## TaPb2BiO6 (Amm2): finding the biaxial strain in the (001) plane that gives the wanted band gap

At what biaxial strain in the (001) plane does the band gap of TaPb2BiO6 (Amm2) reach 2.734 eV, within 0.005 eV? We answer this with HSE06@PBE calculations in GPAW 26.7.0. The crystal structures were relaxed beforehand with a different method, PBE. Only a fixed set of settings can be run: 0, +0.8, +1.6 and +2.4 %.

First run: at 0 %, we get 2.698 eV.

The first run sat at one end of the settings, and the value was too low. There is nowhere to go but the other way. So the next run uses +0.8 %, which gives 2.733 eV. This is close enough to the target of 2.734 eV, and we stop after two runs.